Runs with CHGNet 0.3.0 in the chgnet package are used to find the biaxial strain in the (001) plane at which the density of Ti3MoSi8 (C222) equals 4.565 g/cm³ within 0.005 g/cm³. Calculations are available only at the following settings: -1, -0.5, 0, +0.5 and +1 %.

We start at -0.5 % and obtain 4.614 g/cm³. So far the result is too high. It is known that stretching a crystal usually lowers its density. The search therefore continues with 0 % and obtains 4.590 g/cm³.

A straight line through the last two runs reaches the target at about +0.52 %. The nearest available setting is +0.5 %, which gives 4.566 g/cm³. The search is complete, since the result now meets the target of 4.565 g/cm³ within the tolerance. It used three runs.

Each run mentioned so far appears in the table below, listed in the order of calculation.

\begin{tabular}{lr}
\hline
strain (\%) & density (g/cm³) \\
\hline
-0.5 & 4.614 \\
0 & 4.590 \\
0.5 & 4.566 \\
\hline
\end{tabular}